### Searching crystals of space group P-6m2 for a target density

Target: a density of 6.89 g/cm³ ± 0.20 g/cm³, sought among 12 crystals of space group P-6m2. Each candidate is a separate vdW-DF-cx calculation in SIESTA. For reference, the mean atomic mass of every candidate is given below.

```
candidate  mean atomic mass (u)
Cr6CoMo                    58.4
Ni2PI                      68.8
Sc3GaN4                    32.6
NbNiS4                     46.6
GaBAsN                     42.4
Ga2PN                      46.1
WMoP2Br2                   83.6
HfWN2                      97.6
Sc2AlAs3                   56.9
CdZnS2                     60.5
ZnSiN2                     30.4
WMoSe4                     99.3
```

The choice was guided by earlier results for crystals of space group P-6m2: where the mean atomic mass is higher, the density is mostly higher as well.

First candidate: CdZnS2, 3.96 g/cm³.

With the result too low, the next choice is WMoP2Br2, which has a higher mean atomic mass (83.6 u). The calculation gives 7.56 g/cm³.

With the result too high, the next choice is Ni2PI, which has a lower mean atomic mass (68.8 u). The calculation gives 6.81 g/cm³.

Ni2PI gives 6.81 g/cm³ and so meets the target. In all, three runs were needed.